Search among crystals that contain gallium for a crystal with a given band gap

To find a band gap of 3.291 eV within 0.100 eV among 16 crystals that contain gallium, candidates are calculated one at a time with r2SCAN+rVV10 in the unnamed plane-wave code.

Values of mean nearest-neighbour distance for all candidates, taken from earlier calculations, are as follows.

```
candidate,structure,mean nearest-neighbour distance (Å)
AlGa3Sb3As,Amm2,2.56
Sc3GaInN5,R3m,2.22
AlGaO3,Cm,1.82
HfGaN2F,P-6m2,1.96
BaSr5GaBiO2,P4/mmm,2.77
YSc4GaN6,Cmmm,2.22
ScAl2GaP4,P4/mmm,2.52
GaInTe2,P6_3mc,2.68
Ga2AsN,Cm,2.08
Sc3GaO,Pm-3m,2.34
GaInAs2,Amm2,2.50
Ga2TeSe2,R3m,2.62
GaRh5P,P4/mmm,2.46
GaCuSe2,P-4m2,2.40
GaInAs2,R3m,2.49
GaB2N3,Fmm2,1.52
```

Earlier results for crystals that contain gallium show that those with a larger mean nearest-neighbour distance mostly have a smaller band gap, which guides the choice.

First, GaCuSe2 is calculated, giving 0.255 eV.

Too low. The next candidate has a smaller mean nearest-neighbour distance: GaB2N3, at 1.52 Å, gives 3.322 eV.

This result is within tolerance of the target, so this is the crystal sought.